We want to find the share of In replaced by Sc at which the Poisson's ratio of InN (rock salt) reaches 0.213, within 0.003. To answer this, we run calculations with r2SCAN in VASP 6.6.1. Our runs are limited to the settings 0, 25, 50, 75 and 100 %.

The search starts at 50 %, where the result is 0.237. This is too high, and one run does not show which way to move, so we make a second run at 25 %. It gives 0.253. The direction of the last step is wrong, so we go to the other side, to 75 %, where the result is 0.215. This meets the target of 0.213 within the tolerance, and the search finishes after three runs.